**Finding the strain along [110] under uniaxial stress at which AlP (zinc blende) reaches a set transverse strain**

Question: at which strain along [110] under uniaxial stress does the transverse strain of AlP (zinc blende) reach 0.30 %, within 0.04 %? I answer it with PBEsol calculations in VASP. My calculations are restricted to -1.6, -0.8, +0.8 and +1.6 %, so the answer has to come from those runs.

The first setting I try is +1.6 %. Result: -0.43 %. A crystal that is stretched in one direction usually shrinks across it. With the current value too low, that points me to -0.8 %, and the run there gives 0.21 %. The value moved toward the target without reaching it, so I continue to -1.6 % and get 0.42 %. No setting reaches 0.30 % within the tolerance. The neighbouring settings -1.6 % and -0.8 % give results on either side of it, but neither is close enough. The closest is -0.8 %, at 0.21 %. A straight line between the two results reaches 0.30 % at about -1.14 %.